Target: a volume per atom of 12.1 Å³, within 0.8 Å³, among 12 crystals of the CdI2 type. Method: PBEsol in the unnamed plane-wave code, one candidate per run. The following table lists the candidates with their mean atomic mass, which is known beforehand.

| candidate | mean atomic mass (u) |
|---|---|
| PdTe2 | 120.54 |
| MnI2 | 102.91 |
| TaO2 | 70.98 |
| ReP2 | 82.72 |
| HfO2 | 70.16 |
| CdI2 | 122.07 |
| PtTe2 | 150.09 |
| MnPt2 | 148.37 |
| ZnCu2 | 64.16 |
| NiTe2 | 104.63 |
| PbO2 | 79.73 |
| TiSe2 | 68.60 |

The choice of candidates is guided by a trend seen in earlier results for crystals of the CdI2 type: where the mean atomic mass is higher, the volume per atom is mostly larger as well.

Candidate 1 is PdTe2, giving 23.9 Å³. The value is too high, so the search turns to a lower mean atomic mass: TaO2, at 70.98 u, gives 12.0 Å³. This crystal is the one that was looked for, so the search ends here.